The question to be answered is at which uniaxial strain along z the volume per atom of WSe2 (P6_3/mmc) reaches 20.07 Å³, within 0.03 Å³. It is answered by calculations with PBE+D3(BJ) in the unnamed plane-wave code. Calculations can be carried out at the following settings only: 0, +0.6, +1.2, +1.8, +2.4 and +3 %.

A starting value of 19.84 Å³ is obtained at 0 %. The next setting is fixed by the observation that stretching a crystal usually gives it more volume. As the present value is too low, the run is made at +1.2 %. It gives 20.08 Å³. Since this lies within the tolerance, no further run is needed. Interpolation between the calculated points places exactly 20.07 Å³ at roughly +1.150 %.